The question is which biaxial strain in the (0001) plane brings the strain normal to the plane of Sc2Ge2Te5 (P-3m1) to −1.645 %, within 0.200 %. Each run uses rev-vdW-DF2 in VASP 6.6.1. Only the settings -2.4, -1.2, +1.2 and +2.4 % are available for runs.

The search starts at −2.4 % and gets 1.683 %. The current value is too high. As a crystal that is stretched in a plane usually gets thinner across it, the search steps to −1.2 % and obtains 0.843 %. On a straight line through the last two points, the target lies at about +2.4 %. A run at the nearest setting, +2.4 %, gives −1.734 %. This is within tolerance of the target, −1.645 %, and the search ends after three runs.